**The band gap of crystals that contain indium and selection of a candidate with the target value**

The aim was to find which of 13 crystals that contain indium has a band gap of 2.13 eV to within 0.10 eV. Candidates were calculated one after another with the unnamed code at the r2SCAN+D3(BJ)-ATM level.

For each candidate, the formation energy obtained in earlier calculations is summarized in the table below.

```
candidate              formation energy (eV/atom)
Sc2AlIn2N5 (R3m)                            −1.10
In2AsP (P-4m2)                              −0.36
In2SiGeO7 (Cm)                              −2.20
In6Sb2As3P (Cm)                             −0.08
Sc3InO6 (R-3)                               −3.36
AlIn5As2P4 (Cm)                             −0.42
In2TeS (P3m1)                               −0.56
InCuO2 (P3m1)                               −1.00
GaInSe3 (R32)                               −0.56
In4Ag3 (I4/mmm)                              0.01
ZnAlInO4 (R3m)                              −2.31
Sc3Al3Ga2In3BN12 (P3)                       −0.98
CuInS2 (P-4m2)                              −0.69
```

Earlier results for crystals that contain indium show that those with a higher formation energy mostly have a smaller band gap. This trend was used to guide the choice of candidates. The search was started with Sc3InO6, giving 4.63 eV. The result lay above the target. Accordingly, a candidate with a higher formation energy was selected, namely In2SiGeO7 (−2.20 eV/atom), which gave 3.23 eV. According to a linear estimate, the target corresponded to a formation energy of about −1.29 eV/atom. The next candidate was Sc2AlIn2N5 (−1.10 eV/atom), which gave 2.19 eV. With this value, the crystal sought was found, and no further candidates were examined.